Finding the biaxial strain in the (111) plane at which ZnS (zinc blende) has the desired strain normal to the plane

For ZnS (zinc blende), the biaxial strain in the (111) plane is sought at which the strain normal to the plane equals -0.60 % to within 0.07 %. The calculations use PBEsol in GPAW 26.7.0. Only the settings -1, -0.5, +0.5 and +1 % are available for runs.

A first run is made at +0.5 %. It gives -0.32 %.

The value obtained is too high. Physically, a crystal that is stretched in a plane usually gets thinner across it. The search accordingly proceeds to +1 %, with a result of -0.64 %. This is within the tolerance, and the search ends here.